One by one, 15 crystals that contain titanium can be calculated with PET-OMat-S in UPET 0.3.1. The question is which of them has a shear modulus of 45 GPa, within 4 GPa.

Each candidate's formation energy has been calculated before. The values are as follows.

```
candidate,formation energy (eV/atom)
Ti3Co2Si3 (Cmcm),-0.77
TiTaMoP3 (P3m1),-0.88
Ti4PdSi (P-6m2),-0.46
HfTiCoSi2 (I-4m2),-0.59
Y3Ti5CdSi6 (P31m),-0.38
Ti2Ta2CN (Cmmm),-0.84
Ti3CdN (Pm-3m),-0.84
HfTiNbN3 (P-3m1),-1.51
TiAlAg6 (Pmm2),0.02
HfTi2CN2 (I4/mmm),-1.47
TiNi2W (P4/mmm),-0.13
TiMoSi (P3m1),-0.05
TiFe3Co2 (Cmmm),-0.12
Zr6TiN7 (R-3m),-1.79
TiAl4Co6Mo (I4/mmm),-0.45
```

Earlier results for crystals that contain titanium show that those with a higher formation energy mostly have a lower shear modulus. This guides the choice of the next candidate.

We begin with HfTiNbN3. Its shear modulus comes out as 132 GPa.

Since the result is too high, the search turns to Y3Ti5CdSi6, whose formation energy is higher at -0.38 eV/atom. Its result is 32 GPa.

A straight line through the last two results puts the target at a formation energy of about -0.53 eV/atom. Of the crystals left, HfTiCoSi2 comes nearest, at -0.59 eV/atom, and gives 50 GPa.

The last two results, taken along a straight line, suggest a formation energy of about -0.53 eV/atom. Among the remaining candidates, Ti4PdSi with -0.46 eV/atom lies closest. Its result is 43 GPa.

The value lies within the tolerance, which makes this crystal the answer to the search.